Selecting from films that contain oxygen by work function

Among 14 films that contain oxygen, we seek one with a work function of 4.21 eV (within 0.20 eV). Candidates are calculated singly, with r2SCAN in the unnamed plane-wave code, until one meets this.

Earlier calculations give the mean nearest-neighbour distance for every candidate, as set out in the following table.

| candidate | crystal structure | film | mean nearest-neighbour distance (Å) |
|---|---|---|---|
| NaMoO2(11-20) | R-3m | 7.1 Å | 2.104 |
| RuO2(110) | Pa-3 | 6.8 Å | 1.889 |
| AuO(110) | P2_1/c | 10.9 Å | 2.010 |
| Mn2ZnO6(10-11) | P-31m | 11.9 Å | 1.800 |
| Sc6In2O(111) | Fm-3m | 5.1 Å | 2.436 |
| Sr2AlO4(001) | I4/mmm | 6.2 Å | 2.100 |
| SrZrO2(11-20) | R3m | 3.6 Å | 2.185 |
| WO2(110) | P4_2/mnm | 3.5 Å | 1.958 |
| TiRuO4(010) | Cmmm | 13.2 Å | 1.909 |
| CuO(101) | P4_2/mmc | 12.8 Å | 1.883 |
| Zr13Ti2O10(10-11) | – | 12 Å, Ti at the surface | 2.168 |
| TiNbO4(100) | Cmmm | 16.6 Å | 1.934 |
| AlWO4(001) | P2_1/c | 10.0 Å | 1.855 |
| LiNb2O5(010) | Pmmn | 18.2 Å | 1.895 |

Since earlier results for films that contain oxygen show the work function mostly to be smaller when the mean nearest-neighbour distance is larger, the candidates are chosen with this in mind.

First, RuO2(110) is calculated, giving 4.95 eV.

Since the value exceeds the target, the next candidate should have a larger mean nearest-neighbour distance. This is WO2(110), at 1.958 Å, which yields 5.74 eV.

Contrary to the rule of thumb, WO2(110) takes us further from the target. Clearly mean nearest-neighbour distance is not the only factor, and we continue. Since the value exceeds the target, the next candidate should have a larger mean nearest-neighbour distance. This is Zr13Ti2O10(10-11), at 2.168 Å, which yields 2.95 eV.

Assuming a straight line through the last two results gives an estimated mean nearest-neighbour distance of 2.073 Å. Of the candidates still open, Sr2AlO4(001), with 2.100 Å, is closest. It gives 4.19 eV.

This crystal is therefore the one we were looking for, and no further candidates need checking.